At which strain along [010] under uniaxial stress does the uniaxial stress of Sc2GeTe3Se (Imm2) reach -1.1 GPa, within 0.2 GPa? Calculations with r2SCAN in GPAW are used to find out. The accessible settings are limited to -1.6, -0.8, +0.8 and +1.6 %.

The first run, at +1.6 %, gives 1.7 GPa.

The value so far is too high. Since more stretching needs more tensile stress, the next setting is -0.8 %. It gives -1.1 GPa. The target was -1.1 GPa. This result is within the tolerance, so no further run is needed.